### Finding the right pressure for a chosen minimum direct gap in RbI (rock salt)

We look for the pressure that gives RbI (rock salt) a minimum direct gap of 3.78 eV, within 0.01 eV. Each run is a PBE calculation in CP2K 2026.2. Runs were possible at a fixed set of settings only. These were 0, 0.5, 1 and 1.5 GPa.

The first run is at 0 GPa. It gives 3.60 eV.

A value that is too low at an end of the range leaves just one direction to go. So the search moves to 1 GPa. This run gives 3.79 eV.

This is close enough to the target of 3.78 eV. The search stops after two runs.